The question was which of 12 crystals of three elements had a Young's modulus of 33.90 GPa, within 8.00 GPa. We calculated the Young's modulus one candidate at a time, with PET-OMAD-S in UPET 0.3.1. From earlier calculations we already had the mean nearest-neighbour distance of each candidate, listed below.

```
candidate          mean nearest-neighbour distance (Å)
TaW2Mo (P4/mmm)                                   2.75
Al3Sb2As (I-4m2)                                  2.58
HfNb3Si4 (Pmm2)                                   2.63
Y3In2Ag (P-3m1)                                   3.14
HfAlPd2 (Heusler)                                 2.75
Zn4BeS5 (I-4m2)                                   2.26
Hf3Sb2S3 (P-62m)                                  2.60
Hg2AsI (R3m)                                      2.67
Lu3InC (Pm-3m)                                    2.56
In5Sb4As (R3m)                                    2.76
SrCaS2 (P4/mmm)                                   2.91
B5As2P3 (R3m)                                     1.97
```

We relied on a trend from earlier results for crystals of three elements: a larger mean nearest-neighbour distance mostly came with a lower Young's modulus.

1. First up was Lu3InC. Its Young's modulus was 157.64 GPa.
2. That was too high, so the next crystal had a larger mean nearest-neighbour distance. It was SrCaS2, with 2.91 Å, and it gave 88.32 GPa.
3. The value was too high. Next came Y3In2Ag, a crystal with a larger mean nearest-neighbour distance (3.14 Å), and it gave 37.94 GPa.

That result met the target, and we were done after three runs.